Here the task is to find which share of Hf replaced by Nb gives HfTe2 (CdI2 type) a density of states near the Fermi level of 0.560 states/eV per atom, within 0.004 states/eV per atom, and r2SCAN+D3(BJ) calculations in GPAW do the work. Now, runs can be done at 0, 33.3, 66.7 and 100 %, but not at any other setting.

Beginning at 33.3 %, the result is 0.507 states/eV per atom. We're too low, and we need a second point to see the trend, so we run at 100 %. The result is 0.561 states/eV per atom. That is within the tolerance of the target, so the search stops here. Between the runs, an interpolation puts the exact value of 0.560 states/eV per atom at about 98.8 %.